## A crystal with a chosen net spin moment per atom from among crystals of space group R3m

This search covers 11 crystals of space group R3m and targets a net spin moment per atom of 1.274 μB within 0.040 μB. The net spin moment per atom is calculated for each candidate in turn, with PBE in the unnamed code. Earlier calculations provide the following volumes per atom for the candidates.

| candidate | volume per atom (Å³) |
|---|---|
| Nb4CrCN4 | 10.534 |
| InFeCo4NiSb | 13.242 |
| MnCrCd2Pt2 | 20.567 |
| Mn2Hg2SeS3 | 25.247 |
| FeCoNiPt | 12.667 |
| VCrCd2Pt2 | 20.203 |
| NaLiMgMn3O8 | 10.751 |
| AlInCuO4 | 11.510 |
| Ni2Pd2Pt3 | 14.411 |
| Co3Cu2Pt3 | 13.316 |
| Co4Ni2Rh | 11.552 |

We are guided by a trend from earlier results for crystals of space group R3m: a larger volume per atom mostly comes with a larger net spin moment per atom.

Our first calculation, for FeCoNiPt, yields 1.341 μB.

The value is above the target. The next candidate should have a smaller volume per atom. Co4Ni2Rh has 11.552 Å³, and it gives 1.255 μB.

That matches the target of 1.274 μB, so this is the crystal sought.